We want to find the biaxial strain in the (0001) plane at which the density of AlAuAsI (R3m) comes to 6.28 g/cm³, to within 0.01 g/cm³, and use PBE calculations in VASP for this purpose. Runs exist for -0.8, 0, +0.8 and +1.6 % and for no other settings, so the question has to be answered on this grid.

We start at 0 % and obtain 6.22 g/cm³.

As stretching a crystal usually lowers its density, and the present value is too low, the search moves towards -0.8 %. With this setting we obtain 6.28 g/cm³.

This result is close enough to the target of 6.28 g/cm³, and the search stops after two runs.